## HfSeS (P2/m): adjusting biaxial strain in the (100) plane to reach a set strain normal to the plane

At what biaxial strain in the (100) plane does HfSeS (P2/m) have a strain normal to the plane of -0.61 %, within 0.10 %? MACE-MPA-0+D3(BJ) runs in MACE are used to find out. At -3, -1.5, +1.5 and +3 % a run is possible, and at no other setting.

At -3 %, the first result is 1.32 %. Because a crystal that is stretched in a plane usually gets thinner across it, a value that is too high calls for a move toward -1.5 %. There the result is 0.64 %. Drawing a straight line through the last two results puts the target at about +1.3 %. The run at +1.5 %, the nearest setting, gives -0.66 %. This lies within the tolerance. Done in three runs.